**Finding the pressure that gives LuNi2B2C (I4/mmm) a chosen lattice parameter a**

We look for the pressure that gives LuNi2B2C (I4/mmm) a lattice parameter a of 3.418 Å, within 0.002 Å, using r2SCAN calculations in the unnamed plane-wave code. The available runs cover 0, 2, 4 and 6 GPa and nothing in between.

The first run, at 0 GPa, gives 3.441 Å. The value so far is too high. Since pressure usually shortens the lattice parameters, the next setting to try is 2 GPa, which gives 3.430 Å.

Treating the change between the last two runs as linear, we expect the target near 4.2 GPa. The run at 4 GPa, the nearest available, gives 3.419 Å. This result falls inside the tolerance, and the search stops here.

The following table collects each run described so far, from first to last.

| pressure (GPa) | a (Å) |
|---|---|
| 0 | 3.441 |
| 2 | 3.430 |
| 4 | 3.419 |